Search over biaxial strain in the (001) plane for a chosen density of NbAl2Ni (I-4m2)

The density of NbAl2Ni (I-4m2) depends on the biaxial strain in the (001) plane, and r2SCAN runs in VASP 6.6.1 are used to find where it reaches 5.831 g/cm³, within 0.010 g/cm³. The workflow accepts -1.5, 0, +1.5 and +3 % as settings and no others.

The first run, at 0 %, gives 5.875 g/cm³. The result is too high, and because stretching a crystal usually lowers its density, the search moves to +1.5 %. This run gives 5.803 g/cm³. Between 0 % and +1.5 % the result passes the target of 5.831 g/cm³, but both values stay outside the tolerance and no further setting is available. The best result is 5.803 g/cm³, at +1.5 %. A straight line through the two results reaches the target at about +0.9 %.